## Which of the crystals that contain platinum reaches a given maximum zone-centre phonon frequency without LO shift

Which of 9 crystals that contain platinum has a maximum zone-centre phonon frequency without LO shift of 208.6 cm⁻¹, within 7.0 cm⁻¹? We calculate the maximum zone-centre phonon frequency without LO shift with PET-OMat-S in UPET, one candidate after another. Previous calculations already determine the mean nearest-neighbour distance for every candidate, which the table summarises.

| candidate | mean nearest-neighbour distance (Å) |
|---|---|
| Ni4PtSi10 (Immm) | 2.363 |
| MnAl2CoPt4 (R-3m) | 2.630 |
| Zn3Pt3Bi2 (Pmm2) | 2.672 |
| Fe9CoPdPt (Pm) | 2.495 |
| LiPdPt6 (P4/mmm) | 2.736 |
| MnPt (P4/mmm) | 2.718 |
| Ga2Hg3Pt3 (Pm) | 2.653 |
| GaCuPt (half-Heusler) | 2.508 |
| AlPt3 (Cu3Au type) | 2.770 |

Earlier results for crystals that contain platinum show that those with a larger mean nearest-neighbour distance mostly have a lower maximum zone-centre phonon frequency without LO shift. This guides the choice of candidates.

We begin with MnAl2CoPt4, which gives 260.6 cm⁻¹. We continue with MnPt, whose mean nearest-neighbour distance is larger at 2.718 Å, because the last result is too high. This yields 207.9 cm⁻¹. The value lies within the tolerance, so this is the crystal in question and no further candidates need checking.